We want to find the biaxial strain in the (0001) plane at which CoNiSi4 (R-3m) has a volume per atom of 12.84 Å³, to within 0.03 Å³. The calculations use PET-OMat-S in UPET 0.3.1. Keep in mind that the runs are limited to -2, -1, 0, +1 and +2 %.

Starting at 0 %, we obtain 12.95 Å³. So far the result is too high. We know that stretching a crystal usually gives it more volume. That points us to -1 %, and this run gives 12.83 Å³. This lands close enough to 12.84 Å³, and we stop. If we interpolate between the runs, the value hits 12.84 Å³ exactly at roughly -0.92 %.